The runs below search 11 crystals that contain gallium for one with a band gap of 1.475 eV, within 0.050 eV. Candidates are taken in turn, and each is calculated with r2SCAN in VASP.

Earlier calculations give the mean nearest-neighbour distance of each candidate, and these values are listed in the following table.

<table>
<tr><th>candidate</th><th>structure</th><th>mean nearest-neighbour distance (Å)</th></tr>
<tr><td>GaInP2</td><td>Pmn2_1</td><td>2.40</td></tr>
<tr><td>Al6GaSbAs6</td><td>Cm</td><td>2.47</td></tr>
<tr><td>Al2Ga2SbAs3</td><td>Amm2</td><td>2.48</td></tr>
<tr><td>Al5Ga3Sb2As6</td><td>Cm</td><td>2.48</td></tr>
<tr><td>GaInCdSe4</td><td>I-4</td><td>2.49</td></tr>
<tr><td>LuGaO3</td><td>P6_3/mmc</td><td>1.99</td></tr>
<tr><td>AlGa3Sb2As2</td><td>Pmm2</td><td>2.54</td></tr>
<tr><td>YScGaN3</td><td>Pm</td><td>2.17</td></tr>
<tr><td>GaHgSbS</td><td>R3m</td><td>2.48</td></tr>
<tr><td>GaAlAs2</td><td>P1</td><td>2.45</td></tr>
<tr><td>Al2Ga3Sb4As</td><td>Imm2</td><td>2.61</td></tr>
</table>

Earlier results for crystals that contain gallium show that those with a larger mean nearest-neighbour distance mostly have a smaller band gap, and this guided the choice of candidates.

A first calculation, for AlGa3Sb2As2, returns 0.572 eV.

The value falls short, so GaInP2 is calculated next, as its mean nearest-neighbour distance of 2.40 Å is smaller. This gives 1.459 eV.

With this the search ended, since this crystal meets the target of 1.475 eV, after two runs in total.